### Sheets that contain hafnium screened for a wanted energy above the bulk

The aim was to find, among 13 sheets that contain hafnium, a crystal with an energy above the bulk of 0.33 J/m² within 0.01 J/m². Calculations used MACE-MPA-0+D3(BJ) in MACE 0.3.16, one candidate after another. We list below the mean nearest-neighbour distance of each candidate. The values come from earlier calculations.

| candidate | form | mean nearest-neighbour distance (Å) |
|---|---|---|
| ZrHf2TiBr4N4 | single layer | 2.2831 |
| ZrHf2TiS8 | 2 layers | 2.4943 |
| Hf2TiS6 | single layer | 2.4761 |
| ZrHf2Se4S2 | 2 layers | 2.5952 |
| HfTiAs2Br2 | 2 layers | 2.6081 |
| Hf4Se5S3 | 2 layers | 2.5833 |
| HfSnSe2S2 | 2 layers | 2.6013 |
| HfTiN2Cl2 | 2 layers | 2.1823 |
| ZrHf2Ti2S10 | single layer | 2.4637 |
| ZrHfN2Cl2 | single layer | 2.3353 |
| Hf2Sn2Se3S5 | 2 layers | 2.5838 |
| Hf3Se5S | single layer | 2.6117 |
| HfSn2Se6 | 2 layers | 2.6948 |

We guided the choice by a trend seen in earlier results for sheets that contain hafnium. Those with a larger mean nearest-neighbour distance mostly show a higher energy above the bulk. ZrHf2Se4S2 was calculated first. It gives 0.45 J/m². The value is too high. The next candidate, ZrHfN2Cl2, has a smaller mean nearest-neighbour distance of 2.3353 Å and gives 0.33 J/m². Its value matches 0.33 J/m² within the tolerance, so this crystal is the one we looked for.